Among 9 crystals of space group Cmcm, one with a density of 6.0 g/cm³ to within 0.2 g/cm³ was sought. Candidates were calculated one at a time with PBE in GPAW.

Each candidate's mean atomic mass, known before the search, is shown below.

| candidate | mean atomic mass (u) |
|---|---|
| YTlGe | 122.0 |
| BaSi | 82.7 |
| BaSn | 128.0 |
| KZrCuS3 | 48.3 |
| NaHO | 13.3 |
| BaPb | 172.3 |
| Au2PbP2 | 132.6 |
| ZrPbH3 | 60.3 |
| BaGe | 105.0 |

Among crystals of space group Cmcm, a higher mean atomic mass has mostly gone with a higher density in earlier results, and the choice of candidates follows this trend.

To begin, ZrPbH3 is taken, giving a density of 7.7 g/cm³. As the value is above the target, NaHO is chosen next for its lower mean atomic mass of 13.3 u, and it gives 2.0 g/cm³. Joining the last two results by a straight line gives an estimated mean atomic mass of about 46.3 u, and KZrCuS3, with 48.3 u, is the closest candidate left. Its result is 3.6 g/cm³. No crystal meeting the criterion was found. Taken together, the computed results and the search rule place the required mean atomic mass between 48.3 u and 60.3 u, and none of the candidates not yet computed lies in this window. The nearest value obtained was 7.7 g/cm³, for ZrPbH3.